Biaxial strain in the (001) plane required for a target in-plane stress in Ta2NbSi6 (C222)

For Ta2NbSi6 (C222), the biaxial strain in the (001) plane is varied until the in-plane stress is within 1.000 GPa of 11.524 GPa. The runs use r2SCAN in VASP 6.6.1. Results can be obtained for -3, -1.5, +1.5 and +3 %, and for no setting in between or beyond.

The initial run is at -1.5 %. It gives -6.958 GPa.

So far the result is too low. It is known that more stretching needs more tensile stress. This points to +3 % as the next setting, and it gives 11.041 GPa. With this result the target of 11.524 GPa is met within the tolerance, after two runs in total.